### Screening cadmium-doped crystals that contain aluminium for a given change in volume per atom

The aim is to find which of 10 cadmium-doped crystals that contain aluminium has a change in volume per atom of 0.5 %, to within 0.1 %. The change in volume per atom is calculated for one candidate at a time with PBE in the unnamed plane-wave code. The distance to the site's neighbours of each candidate is known from earlier calculations and is listed below.

| candidate | crystal structure | defect | mean distance to neighbours (Å) |
|---|---|---|---|
| Mg5Al3 | Amm2 | Cd-doped, cell of 64 atoms | 3.09 |
| AlAg6Sn | Pmm2 | Cd-doped, cell of 32 atoms | 2.99 |
| AlIr | P3m1 | Cd-doped, −3% biaxial strain in the (0001) plane, cell of 32 atoms | 2.75 |
| Al5W | P6_322 | Cd-doped, cell of 36 atoms | 2.84 |
| AlGaGeO5 | Pc | Cd-doped, cell of 32 atoms | 2.23 |
| Al4In4Sb3AsP4 | R3m | Cd-doped, cell of 32 atoms | 2.63 |
| Al2In2AsP3 | Pmm2 | Cd-doped, cell of 32 atoms | 2.58 |
| AlGa5P6 | P3m1 | Cd-doped, cell of 48 atoms | 2.52 |
| Mg6AlSn | P-6m2 | Cd-doped, cell of 24 atoms | 3.14 |
| AlInAs2 | Ima2 | Cd-doped, cell of 32 atoms | 2.65 |

Earlier results for cadmium-doped crystals that contain aluminium show that those with a larger distance to the site's neighbours mostly have a smaller change in volume per atom, and this guides the choice of candidates.

Cd-doped Al5W is taken first, and its change in volume per atom is 1.2 %. The result lies above the target. The next choice, Cd-doped AlAg6Sn, has a larger distance to the site's neighbours of 2.99 Å and gives 0.8 %. A straight line through the two most recent results gives an estimated distance to the site's neighbours of 3.10 Å for the target. Cd-doped Mg5Al3, whose distance to the site's neighbours of 3.09 Å is the nearest available, gives 0.4 %. With this the search is complete after three runs: this is the crystal required.